The search covers 10 crystals that contain zirconium. Target: a formation energy of -2.53 eV/atom, within 0.10 eV/atom. Each run is one PBEsol calculation in GPAW for one candidate. The mean atomic mass is already known for each candidate. The table lists it.

```
candidate	structure	mean atomic mass (u)
Zr2Ta	P3m1	121
Zr2HfGeS8	Pmm2	58
Zr2Ga	I4/mcm	84
ZrHfO4	Pmmm	56
Zr2InTlO6	Amm2	60
BaSrZrSnO6	P4/nmm	53
Zr2SiPbO8	I-4m2	45
ZrMo2CN2	I4/mmm	54
LuZrHf2	Pmm2	156
Ba2ZrTiO6	Fm-3m	51
```

For crystals that contain zirconium, a higher mean atomic mass mostly means a higher formation energy. We use this to choose the next candidate.

1. First candidate: Zr2HfGeS8. Result: -1.00 eV/atom.
2. This is too high. So the next crystal should have a lower mean atomic mass. We take Zr2SiPbO8, with mean atomic mass 45 u. It gives -2.54 eV/atom.

That matches the target. The search stops here.